Which of 9 crystals of space group Immm has a minimum direct gap of 1.489 eV, within 0.100 eV? The minimum direct gap is calculated with LDA in FLEUR MaX-R8.1, one candidate at a time. Before these calculations, the structures had been relaxed with PBE. We already know the mean atomic mass of each candidate. The values are these:

```
candidate  mean atomic mass (u)
Li2PdO2                    30.5
Sc2AlN3                    26.5
Lu2In3N5                   76.4
Na4AgCl5                   37.7
Sc2GaN3                    33.6
Pb5SeS4                   124.3
Sc2InN3                    41.1
Li2PdSe2                   55.6
Mg3Zn2O5                   28.4
```

The choice is guided by earlier results for crystals of space group Immm, in which a higher mean atomic mass mostly comes with a smaller minimum direct gap.

The search starts with Na4AgCl5, which gives 2.725 eV. Too high. A higher mean atomic mass should help, so the next candidate is Li2PdSe2, with a mean atomic mass of 55.6 u. It gives 0.823 eV. From a straight line through the two latest results, we expect the target near a mean atomic mass of 49.3 u. The nearest remaining candidate is Sc2InN3, with 41.1 u, which gives 1.531 eV. This is the crystal we were looking for, so the search ends here.